We want to find the thickness of a film with (110) faces at which ZnSiP2 (I-42d) has a mean nearest-neighbour distance of 2.199 Å, allowing 0.002 Å either way. Each run is a calculation with PBEsol in VASP 6.6.1. Runs are available at 3.8, 5.7, 7.6 and 9.5 Å and at no other settings.

Starting at 9.5 Å, the calculation returns 2.248 Å. The value from the first run, made at the end of the range, is too high. The remaining settings all lie on one side, so 7.6 Å comes next. It yields 2.241 Å. Since the last step helped but fell short, the next run is at 5.7 Å, further along. It gives 2.232 Å. The last step went the right way but not far enough, so we go further, to 3.8 Å. This gives 2.199 Å. We are now close enough to the target of 2.199 Å, and the search is complete after four runs.

Below is the full list of runs from the steps above, kept in the order in which they were made.

| thickness (Å) | mean nearest-neighbour distance (Å) |
|---|---|
| 9.5 | 2.248 |
| 7.6 | 2.241 |
| 5.7 | 2.232 |
| 3.8 | 2.199 |